My aim was to find the pressure for which the volume per atom of P (R-3m) comes to 22.42 Å³ with an accuracy of 0.50 Å³. I did this with HSE06+D3 in VASP. Runs were possible only at 0, 2, 4 and 6 GPa, so I had to choose from these values.

I began with a run at 0 GPa, which gave 28.64 Å³. Because pressure lowers the volume per atom, and my value was too high, I tried 2 GPa next and obtained 22.45 Å³. That is close enough to the target of 22.42 Å³, and the search ended after two runs.